Locating a prescribed ionisation energy within films that contain rubidium

This section searches 10 films that contain rubidium for an ionisation energy of 3.37 eV, with a tolerance of 0.10 eV. The calculations use PBE in CP2K 2026.2 and proceed candidate by candidate. The crystal structures had been relaxed beforehand with a different method, PBEsol. Earlier calculations give the band gap of every candidate. These values are collected in the following table.

```
candidate          crystal structure                    film  band gap (eV)
RbYCdAs2(010)                 Cmc2_1                   7.5 Å          0.459
CsRbCl2(10-10)                 P-3m1                  12.0 Å          4.527
RbK5Cl6(010)                    C2/m                  20.0 Å          4.401
CsRb2K3Br6(11-20)                  –  7 Å, Rb at the surface          3.805
Rb2NiF6(110)                   Fm-3m                   5.9 Å          1.899
Cs3RbI2Br2(10-10)               R-3m                   6.0 Å          2.938
RbTlO(100)                    P4/nmm                  10.2 Å          0.639
RbAuO2(100)                     Cmcm                   9.4 Å          1.093
Rb2K3Cl5(010)                   C2/m                  10.7 Å          4.336
RbCl(001)                  rock salt                  16.4 Å          4.824
```

Among films that contain rubidium, a larger band gap has mostly gone with a higher ionisation energy in earlier results. The search uses this to choose among the candidates. A first calculation for CsRbCl2(10-10) gives an ionisation energy of 6.24 eV. Since the value is too high, the next candidate should have a smaller band gap. For RbAuO2(100) (1.093 eV), the result is 3.49 eV. The last two results define a straight line. It reaches the target at a band gap of roughly 0.943 eV, so RbTlO(100), at 0.639 eV, is next. Its value is 3.35 eV. This meets the target of 3.37 eV within the tolerance. The crystal sought has been found after three runs.